TiAlCu2 (Heusler): locating the pressure that yields a chosen lattice parameter a

Using r2SCAN in GPAW 26.7.0, runs on TiAlCu2 (Heusler) are made at several values of pressure until the lattice parameter a comes to 5.895 Å, within 0.009 Å. No settings other than 0, 4, 8 and 16 GPa could be computed in this series.

The first run, at 0 GPa, gave 5.990 Å. It is known that pressure usually shortens the lattice parameters. As the present value is too high, the search moved to 4 GPa, which gave 5.940 Å. A straight line through the last two runs reaches the target at about 7.6 GPa. The nearest available setting, 8 GPa, gave 5.895 Å. The target is thus met within the tolerance, and the search concludes.